This search uses PBE in Quantum ESPRESSO to calculate the electron affinity of 16 films with (11-20) faces that contain oxygen, one at a time, until one comes to 1.646 eV within 0.100 eV.

For every candidate, earlier calculations provide the mean nearest-neighbour distance, listed below.

```
candidate,crystal structure,film,mean nearest-neighbour distance (Å)
Zn3CdO4(11-20),P3m1,5.0 Å,1.95
InGaZnO4(11-20),R3m,5.0 Å,1.95
AlInHgO4(11-20),R3m,8.4 Å,1.93
AlInCdO4(11-20),R3m,8.4 Å,1.99
Y2Al2SeO5(11-20),–,"11 Å, Se at the surface",2.01
LaAgO2(11-20),R-3m,5.8 Å,2.11
YScO3(11-20),P3m1,5.3 Å,2.05
MgZnO2(11-20),P3m1,4.9 Å,1.92
AlGaO3(11-20),R3c,4.9 Å,1.85
HfAl2PbO6(11-20),P-3m1,7.0 Å,1.91
ScZnInO4(11-20),R3m,3.4 Å,1.98
WO3(11-20),P6/mmm,8.7 Å,1.92
SrSb2O6(11-20),P-31m,5.4 Å,1.99
Mg2ZnCdO4(11-20),P3m1,5.0 Å,1.96
MgZnCdO3(11-20),P3m1,9.4 Å,2.04
RbLaO2(11-20),R-3m,7.5 Å,2.41
```

In earlier results for films with (11-20) faces that contain oxygen, a smaller electron affinity mostly came with a larger mean nearest-neighbour distance, so the mean nearest-neighbour distance serves as a guide.

First up is AlInHgO4(11-20), which gives 5.112 eV. Above target. Next is RbLaO2(11-20), chosen for its larger mean nearest-neighbour distance (2.41 Å), and it gives 1.183 eV. That is too low, so a crystal with a smaller mean nearest-neighbour distance is next: YScO3(11-20), whose mean nearest-neighbour distance is 2.05 Å. It gives 1.591 eV. That matches 1.646 eV closely enough, so this crystal is the one.